A target mean nearest-neighbour distance among crystals of space group I-4m2 that contain phosphorus

Which of 11 crystals of space group I-4m2 that contain phosphorus has a mean nearest-neighbour distance of 2.43 Å, within 0.01 Å? We compute the mean nearest-neighbour distance one candidate at a time with PBE in VASP. The known mean atomic mass of each candidate:

```
candidate   mean atomic mass (u)
Al2InP2N                   40.79
GaSb2P3                    67.69
CaFeCoP2                   43.36
In2CuPS2                   64.71
Ga5AsP4                    54.74
Ga3In2P5                   59.37
Al5AsP4                    33.37
In5AsP4                    77.29
CeFeRuP2                   71.80
Ga5SbAs2P2                 68.22
GaIn2As2P                  80.03
```

The choice is guided by earlier results for crystals of space group I-4m2 that contain phosphorus: where the mean atomic mass is higher, the mean nearest-neighbour distance is mostly larger. We start with GaSb2P3, which gives 2.54 Å. Too high. Next is Ga5AsP4, with the lower mean atomic mass of 54.74 u, giving 2.40 Å. A straight line through the last two results puts the target at a mean atomic mass of about 57.52 u. Closest among those left is Ga3In2P5 (59.37 u), which gives 2.45 Å. No untried candidate has a mean atomic mass between 54.74 u and 59.37 u, the range indicated by the results and the search rule. The search therefore ends after three runs without a match, with Ga3In2P5 closest at 2.45 Å.